This section looks for the biaxial strain in the (111) plane at which the density of ZnS (zinc blende) comes to 4.295 g/cm³ (to within 0.004 g/cm³). The calculations use LDA in SIESTA 5.4.2. A run may be requested at -0.5, 0, +0.5 and +1 %, but not at any other setting.

We begin at 0 %, which gives 4.268 g/cm³.
The value so far is too low. Since stretching a crystal usually lowers its density, the next setting to try is -0.5 %, which gives 4.295 g/cm³.
This is within the tolerance of the target, and the search is complete.